The effective electron mass of 11 crystals that contain tellurium is to be calculated with PBEsol in the unnamed plane-wave code, one candidate at a time, until one meets 0.467 mₑ within 0.030 mₑ. The table below gives the band gap of each candidate, taken from earlier calculations.

<table>
<tr><th>candidate</th><th>band gap (eV)</th></tr>
<tr><td>LiAgB2Te4 (I-4)</td><td>1.36</td></tr>
<tr><td>RbLuTe2 (I4/mcm)</td><td>1.64</td></tr>
<tr><td>Sr4Te3S (Pm-3m)</td><td>1.69</td></tr>
<tr><td>Al2Ag2TeSe3 (C2)</td><td>1.01</td></tr>
<tr><td>Zn6TeSe3S2 (P2)</td><td>0.48</td></tr>
<tr><td>Mg2Cd2Te3S (Cm)</td><td>1.10</td></tr>
<tr><td>Ca2Mg4Te3S3 (C2/m)</td><td>1.40</td></tr>
<tr><td>WTeO6 (R32)</td><td>1.74</td></tr>
<tr><td>Mg2ZnCd3Te6 (P31m)</td><td>1.23</td></tr>
<tr><td>NaAgTe (P4/nmm)</td><td>0.38</td></tr>
<tr><td>KNaAl2Te4 (I422)</td><td>1.44</td></tr>
</table>

Earlier results for crystals that contain tellurium show that those with a larger band gap mostly have a larger effective electron mass, and this guided the choice of candidates. We begin with KNaAl2Te4, which gives 0.303 mₑ. The result is below the target, so WTeO6, with a larger band gap of 1.74 eV, is calculated next and gives 0.479 mₑ. That places it within the tolerance, and the search concludes after two runs.